**How to tune the minimum optical phonon frequency of IrRu (P4/mmm) through the shear strain between [001] and [110]**

For IrRu (P4/mmm), we want to find the shear strain between [001] and [110] at which the minimum optical phonon frequency comes to 155.3 cm⁻¹, within 0.7 cm⁻¹. We answer this with calculations using PBEsol in VASP 6.6.1. The settings available to us are limited to 0, +0.75, +1.5 and +2.25 %, so the search has to stay within these values.

Our first calculation is at +1.5 %, and the result is 149.8 cm⁻¹. So far the value is too low. To learn which way to move, we need a second point, and we take it at 0 %. The result is 157.7 cm⁻¹. A linear estimate from the last two runs puts the target at about +0.46 %. The nearest setting we can use is +0.75 %, which gives 155.1 cm⁻¹. This is within the tolerance, so we stop. In total the search needed three runs.